Among 10 crystals of space group I-4m2, we search for a minimum direct gap of 2.91 eV, with a tolerance of 0.10 eV. The minimum direct gap is calculated for one candidate after another, with WC in GPAW 26.7.0. We already have the mean nearest-neighbour distance for each candidate from earlier calculations. Here they are.

\begin{tabular}{lr}
\hline
candidate & mean nearest-neighbour distance (Å) \\
\hline
Al3SbP2 & 2.44 \\
ScTaO4 & 1.99 \\
Al3AsP2 & 2.39 \\
AlGa2P3 & 2.37 \\
In3AsP2 & 2.56 \\
AlGa2As3 & 2.46 \\
AlGa2Sb3 & 2.65 \\
LuTaO4 & 2.01 \\
Al2BAsP2 & 2.23 \\
Zn2HgTe2Se & 2.59 \\
\hline
\end{tabular}

Among crystals of space group I-4m2, a larger mean nearest-neighbour distance mostly goes with a smaller minimum direct gap. This is known from earlier results. It guided my choice. Our first candidate is Al3SbP2, with a calculated minimum direct gap of 1.15 eV. Since the result is too low, we look for a smaller mean nearest-neighbour distance. LuTaO4 has 2.01 Å. Its result is 2.89 eV. It meets the target within the tolerance. The search needed two runs to find this crystal.